## The strain along [0001] under uniaxial stress that gives WSiC2 (P6_3mc) a chosen volume per atom

The target is a volume per atom of 11.70 Å³ for WSiC2 (P6_3mc), within 0.01 Å³. The setting to vary is strain along [0001] under uniaxial stress. Each run uses PBE in VASP. The settings at which a calculation may be performed are restricted to -4.5, -3, -1.5 and 0 %.

The search begins at 0 %. There the value is 11.79 Å³.

So far the result was too high. It is known that stretching a crystal usually gives it more volume. That pointed to -3 % as the next setting. The run gave 11.61 Å³.

The last two runs give a straight line. That line hits the target at roughly -1.5 %. So the next run is at -1.5 %. It yields 11.70 Å³.

This result is within the tolerance. In total the search used three runs.